To find out which biaxial strain in the (110) plane gives MgZnO2 (P4/mmm) a band gap of 2.19 eV, within 0.01 eV, we carry out a series of r2SCAN calculations in VASP. Calculations are available only at the following settings: 0, +0.8, +1.6 and +2.4 %.

We begin at 0 % and obtain 2.31 eV. Starting at the limit of the range, the first run gave too high a value. The remaining settings all lie on one side of it. Of these, +0.8 % comes next. Its run gives 2.27 eV. A linear estimate from the last two points puts the target near +2.40 %, so we run at +2.4 %, the closest setting, and obtain 2.12 eV. The last two runs, joined by a straight line, suggest about +1.65 %. We therefore try +1.6 %, the nearest available setting, which gives 2.20 eV. The result lies within the tolerance of the target value, so no further runs are needed.